The task is to find, among 10 crystals of space group Cmm2, a crystal with a transverse speed of sound of 1.616 km/s give or take 0.100 km/s. We work through the candidates one by one, using PET-OMAD-S in UPET. The table below lists the mean atomic mass of each candidate, which is already known.

| candidate | mean atomic mass (u) |
|---|---|
| Sc3Al3Ga2As8 | 59.66 |
| NbAg3Te2S2 | 91.98 |
| TiVW2S8 | 60.25 |
| Al2In2SbP3 | 62.29 |
| TaNbMo2 | 116.44 |
| Sc3Al3Ga2P8 | 37.69 |
| Si3Ge2PbC2 | 57.59 |
| Sc3Al3Ga2N8 | 29.21 |
| ZnCd3Te2Se2 | 101.97 |
| Nb2WMoSi8 | 57.52 |

Among crystals of space group Cmm2, a higher mean atomic mass usually goes with a lower transverse speed of sound, according to earlier results. This helps us decide which candidate to try next. The search opens with Sc3Al3Ga2N8, whose calculated transverse speed of sound is 4.077 km/s. We are too high, which points to a crystal with a higher mean atomic mass. With 101.97 u, ZnCd3Te2Se2 fits, and it gives 1.682 km/s. This is the crystal that meets the target, found after two runs.